Screening films that contain strontium for a wanted surface energy

Search over 13 films that contain strontium for a surface energy of 0.470 J/m² within 0.020 J/m². Method: SevenNet-0 in SevenNet 0.13.0, one candidate per run.

From earlier calculations, the candidates have the following mean nearest-neighbour distances.

```
candidate	crystal structure	film	mean nearest-neighbour distance (Å)
SrSi2(110)	I4_1/amd	4.7 Å	2.62
SrSi(001)	Cmcm	6.1 Å	2.83
SrFe2As2(100)	I4/mmm	4.0 Å	2.42
Sr2ZrTiO6(100)	I4/m	8.5 Å	2.07
SrCO3(001)	Pnma	12.7 Å	1.55
SrPd2As2(100)	I4/mmm	6.5 Å	2.64
SrCa4O5(010)	C2/m	5.1 Å	2.32
Sr4Sb2O(100)	I4/mmm	10.0 Å	2.84
SrAg4Sb2(10-10)	R-3m	4.1 Å	2.84
SrO(001)	rock salt	15.6 Å	2.54
BaSrZr2O6(100)	I-42m	5.8 Å	2.13
SrCu2Sb2(110)	P4/nmm	9.0 Å	2.72
SrNi2As2(101)	I4/mmm	7.7 Å	2.44
```

The choice is guided by earlier results for films that contain strontium: a larger mean nearest-neighbour distance mostly means a lower surface energy.

First: SrSi(001), giving 0.569 J/m².

Too high. Next is Sr4Sb2O(100), whose mean nearest-neighbour distance is larger (2.84 Å). Result: 0.478 J/m².

The answer is Sr4Sb2O(100), at 0.478 J/m², found in two runs.